The aim was to find which of 14 crystals of space group R-3m that contain nitrogen had a longitudinal speed of sound of 6.843 km/s, within 0.100 km/s. The longitudinal speed of sound was calculated for one candidate at a time with PBEsol in the unnamed plane-wave code. Earlier calculations had already given the volume per atom for every candidate, as shown in the following table.

```
candidate  volume per atom (Å³)
YSc2Ga2N5                11.046
Sc4GaN5                  10.787
YHfN2                    12.623
Ti3AlN4                   9.081
LaZrN2                   14.235
Ga3AlN4                   9.117
Sc4AlN5                  10.579
ScTiN2                   10.083
MgSn3C4N8                14.484
AlIn3N4                  11.488
Sc4InN5                  11.425
YZrN2                    12.847
Ge3Sn3N8                 11.584
YScIn2N4                 12.610
```

The choice of the next candidate was guided by earlier results for crystals of space group R-3m that contain nitrogen: in these, a larger volume per atom was mostly found together with a lower longitudinal speed of sound.

1. The first candidate was ScTiN2, with a longitudinal speed of sound of 10.148 km/s.
2. To bring the value down, a larger volume per atom was needed. LaZrN2, with a volume per atom of 14.235 Å³, came next and gave 6.896 km/s.

With this, the crystal matching 6.843 km/s had been found, after two runs.